Ta2O5 (Pmm2): setting the mean nearest-neighbour distance by adjusting the biaxial strain in the (001) plane

The aim was a mean nearest-neighbour distance of 1.929 Å for Ta2O5 (Pmm2), within 0.001 Å, by adjusting the biaxial strain in the (001) plane. All runs were PBE calculations in VASP 6.6.1. I should mention that I'm limited to -3, -2, -1 and 0 %, and runs at any other setting aren't possible.

A first calculation at 0 % came out at 1.949 Å. So far the value had come out too high. As stretching a crystal usually moves its atoms apart, the sensible next step was -1 %, and that run gave 1.938 Å. A straight line through the last two runs reaches the target at about -1.8 %. The nearest available setting is -2 %, which gave 1.929 Å. That falls within the tolerance, so no further runs were needed.